The question is which of 13 crystals of space group Fm-3m that contain oxygen has a volume per atom of 11.7 Å³, within 0.2 Å³. We calculate the volume per atom with SevenNet-l3i5 in SevenNet, one candidate at a time.

The mean atomic mass is already known for each candidate and is listed in the table below.

| candidate | mean atomic mass (u) |
|---|---|
| Sr2SnPbO6 | 60 |
| La2TiZnO6 | 49 |
| Ca2LaNbO6 | 41 |
| CaZrTi2O6 | 32 |
| YPb2BiO6 | 81 |
| Sr2ZrTiO6 | 41 |
| Ba2ZrTiO6 | 51 |
| CaAsO3 | 33 |
| NbAlPb2O6 | 63 |
| ScPb2SbO6 | 68 |
| Sr2TiGeO6 | 39 |
| Cs2AuPtO6 | 75 |
| Sr2FeTeO6 | 45 |

We let earlier results guide the search. For crystals of space group Fm-3m that contain oxygen, those with a higher mean atomic mass have mostly shown a larger volume per atom.

Our first calculation was for Sr2ZrTiO6. Its volume per atom is 13.5 Å³.

That is too high, so the next candidate should have a lower mean atomic mass. We chose CaZrTi2O6, whose mean atomic mass is 32 u, and it gives 11.7 Å³.

This is within the tolerance, so this crystal is the one sought.